Using PBE in CP2K, I vary the pressure until the volume per atom of Hf3TiO8 (P2/m) is 11.751 Å³ to within 0.020 Å³. My runs have to be done at one of 0, 1.5, 3 and 6 GPa.

The first run, at 1.5 GPa, gives 11.980 Å³.

The current value is too high, and pressure lowers the volume per atom. That points me to 6 GPa, which came out at 11.741 Å³. Good enough: the result is within tolerance, and I made two runs in total.